The search concerned 9 crystals of space group P-31m. A formation energy of -0.5391 eV/atom, with a tolerance of 0.0600 eV/atom, was to be found, and the candidates were calculated one at a time at the rev-vdW-DF2 level with CP2K. From earlier calculations, the following values of volume per atom are available for the candidates.

```
candidate  volume per atom (Å³)
SbI3                      42.28
AsI3                      38.13
AlPbTe3                   32.76
GeSn2Se6                  25.94
AlGeTe3                   30.71
ScI3                      38.14
YI3                       42.31
Pt2SnS6                   20.91
BiI3                      44.02
```

Earlier results for crystals of space group P-31m show that those with a larger volume per atom mostly have a lower formation energy. This is used to guide the choice of candidates.

A first calculation for AlGeTe3 gave -0.2573 eV/atom. A result above the target was obtained, so AlPbTe3 was selected, having a larger volume per atom of 32.76 Å³. The calculation gave -0.1649 eV/atom. For AlPbTe3, the deviation from the target increased, in contradiction to the rule of thumb. Factors other than the volume per atom must contribute, and further candidates were considered. A result above the target was obtained, so AsI3 was selected, having a larger volume per atom of 38.13 Å³. The calculation gave -0.5267 eV/atom. The target of -0.5391 eV/atom is thus met within the tolerance, and the search is concluded after three runs.